I ask at which biaxial strain in the (001) plane the density of La2Sb (I4/mmm) reaches 6.52 g/cm³, within 0.01 g/cm³, and answer it with PET-OMat-S calculations in UPET. I can only run calculations at the following settings: 0, +1.2, +2.4 and +3.6 %.

At +3.6 % the result is 6.42 g/cm³.

The value so far is too low. Since stretching a crystal usually lowers its density, I move to +2.4 %, which gives 6.52 g/cm³. This result lies close enough to 6.52 g/cm³, and the search ends after two runs.